Calculations with r2SCAN in the unnamed code are used to find the biaxial strain in its plane at which the minimum direct gap of Sb2Te2Se (single layer) comes to 1.034 eV, allowing a deviation of 0.008 eV. It should be understood that results can be obtained solely at 0, +1.2, +2.4 and +4.8 %.

The initial run is made at 0 %. It gives 1.052 eV. The first run used a setting at one end of the available range, and its result was too high. Only settings on one side therefore remain, and the next run uses +2.4 %, which gives 0.976 eV.

The runs at 0 % and +2.4 % enclose the target. At +1.2 %, lying between these settings, the value is 1.014 eV. Although the target of 1.034 eV is enclosed by the results for 0 % and +1.2 %, two neighbouring settings, both miss the tolerance. The best available setting is therefore 0 %, with 1.052 eV. By linear interpolation, the target would be reached at about +0.6 %.

The runs described above are listed below in the order in which they were carried out.

```
strain (%)	minimum direct gap (eV)
0	1.052
2.4	0.976
1.2	1.014
```